This section looks for the biaxial strain in the (111) plane at which ZnCu (CsCl type) has a strain normal to the plane of -0.9 %. A deviation of 0.1 % is allowed. The calculations use WC in GPAW. Runs are possible only at the following settings: -1.5, -0.75, +0.75 and +1.5 %.

The first calculation is at +0.75 %. The result is -0.5 %.

So far the result is too high. Since a crystal that is stretched in a plane usually gets thinner across it, the next setting should be +1.5 %. The run with +1.5 % gives -0.9 %. This result is within the tolerance of the target. The search ends here.